# Search over strain along [100] under uniaxial stress for a chosen volume per atom of TaMnFe (Amm2)

The aim was to find the strain along [100] under uniaxial stress at which the volume per atom of TaMnFe (Amm2) reached 12.418 Å³, within 0.008 Å³. Calculations with PBEsol in VASP 6.6.1 were used. Runs were possible only at -3, -2, -1 and 0 %.

A first calculation at 0 % returned 12.475 Å³. It is known that stretching a crystal usually gives it more volume. Because the current value was too high, -1 % was chosen next. It gave 12.422 Å³. This met the target: at -1 % the result was 12.422 Å³, after two runs.